We seek a crystal with an effective electron mass of 0.356 mₑ, within 0.010 mₑ, among 12 crystals that contain tin. Each candidate is calculated in turn with r2SCAN, using GPAW. The atomic positions and cell shapes had been optimised with PBEsol in advance. The band gap of every candidate is known from earlier calculations. The following table collects these values.

| candidate | structure | band gap (eV) |
|---|---|---|
| GeSnO4 | I4_1md | 1.7 |
| MgZnSn2O6 | R3 | 2.7 |
| MgZnGeSnO6 | R3 | 3.1 |
| Cd2GeSnP4 | Aem2 | 0.4 |
| CsRbSnCl6 | F-43m | 3.1 |
| SnSiO4 | F-43m | 3.8 |
| ZrSnO4 | Cmmm | 2.9 |
| CsLiSnN2 | P-4m2 | 0.9 |
| SiSnC2 | P6_3mc | 1.9 |
| ZrSnPb2O6 | P4mm | 2.8 |
| GeSnO4 | I-4m2 | 1.9 |
| SnF2 | P2_12_12_1 | 3.6 |

Earlier work on crystals that contain tin links the band gap to the effective electron mass. Where the band gap is larger, the effective electron mass is mostly larger as well. This guides the selection. For the first candidate, SnF2, the effective electron mass is 0.648 mₑ. The result is above the target. Moving to a smaller band gap leads to GeSnO4 (I4_1md), whose band gap is 1.7 eV. The calculation gives 0.222 mₑ. The target lies above this value. The next crystal should have a larger band gap, and ZrSnPb2O6, at 2.8 eV, is chosen. Its result is 0.350 mₑ. With this result the sought crystal is found. The search is complete.